The maximum zone-centre phonon frequency without LO shift of WO3 (ReO3 type) as a function of shear strain between [001] and [110]: locating a target value

Aim of this experiment: find the shear strain between [001] and [110] that brings the maximum zone-centre phonon frequency without LO shift of WO3 (ReO3 type) to 591.3 cm⁻¹ (tolerance 2.0 cm⁻¹). Method: r2SCAN, as implemented in the unnamed code. No settings other than 0, +2.25, +4.5 and +6.75 % can be used for a run.

At 0 %, the first calculation gives 575.9 cm⁻¹.

We started at the edge of the range of settings, and the value obtained there falls short of the target. This leaves only one side open. The second step therefore takes +2.25 %, and the calculation returns 591.3 cm⁻¹. With this, the target of 591.3 cm⁻¹ is met within the tolerance, and the search stops.